The search covers 9 films that contain hafnium. Target: a density of states near the Fermi level of 0.426 states/eV per atom, within 0.050 states/eV per atom. Each candidate is calculated in turn, with PBEsol in GPAW. Each candidate has a mean nearest-neighbour distance from earlier calculations. These are listed below.

```
candidate        crystal structure                     film  mean nearest-neighbour distance (Å)
ZrHfSe4(11-20)                R-3m                    5.0 Å                               2.6168
HfTaO4(101)                 P4/mmm                    5.8 Å                               2.1055
Hf3TiN2(010)                  Amm2                   15.0 Å                               2.1493
HfTa3(010)                    Cmmm                    9.5 Å                               2.8009
ZrHfC2(11-20)                 R-3m                    4.9 Å                               2.2582
HfAl(110)                     Cmcm                   12.3 Å                               2.7212
Zr3Hf3Al2(0001)                  –  10 Å, Hf at the surface                               2.9686
HfCo(110)                CsCl type                   13.2 Å                               2.6236
HfC(001)                 rock salt                   13.9 Å                               2.2650
```

For films that contain hafnium, mean nearest-neighbour distance and density of states near the Fermi level tend to rise together. Earlier results show a larger mean nearest-neighbour distance mostly paired with a higher density of states near the Fermi level. This steers the choice.

1. The search starts with HfC(001). The result is 0.147 states/eV per atom.
2. The result is too low. Next is ZrHfSe4(11-20), with a larger mean nearest-neighbour distance (2.6168 Å). It gives 0.192 states/eV per atom.
3. The result falls short of the target. So the search moves to a larger mean nearest-neighbour distance, picking HfTa3(010) (2.8009 Å). The result is 1.554 states/eV per atom.
4. A straight line through the last two results points to a mean nearest-neighbour distance of roughly 2.6484 Å. Among those left, HfCo(110) is nearest with 2.6236 Å. Its result is 0.786 states/eV per atom.

The search is complete, with four runs made in total. It did not find the wanted crystal. Its mean nearest-neighbour distance should be between 2.6168 Å and 2.6236 Å, judging by the results and the search rule. The untried candidates all lie outside that range. ZrHfSe4(11-20)'s result of 0.192 states/eV per atom was the closest.